The aim is to identify, among 9 crystals that contain zinc, one whose minimum direct gap equals 1.8 eV within 0.1 eV. Each candidate is calculated separately in CP2K 2026.2 using PBE+D3(BJ).

For each candidate, the mean nearest-neighbour distance is available from earlier work and appears in the table below.

```
candidate    structure  mean nearest-neighbour distance (Å)
CaZnAsI           Pmm2                                2.658
ZnPbNCl           P3m1                                2.134
ZnS             P6_422                                2.367
Zn4Te3S          P-43m                                2.486
Zn3Se2S           P3m1                                2.393
Zn5TeSe4         I-4m2                                2.484
ZnSnO2            I4mm                                2.118
Zn5Te2Se3         Imm2                                2.492
SrCa3Zn2As4       Amm2                                2.558
```

For crystals that contain zinc, previous results show a tendency for the minimum direct gap to be smaller where the mean nearest-neighbour distance is larger. This is used to guide the search.

Zn3Se2S is taken as the starting candidate, and its minimum direct gap is found to be 1.4 eV.

This lies below the target. With its smaller mean nearest-neighbour distance of 2.134 Å, ZnPbNCl is calculated next and gives 1.8 eV.

The result is within the tolerance, and the search ends with this crystal.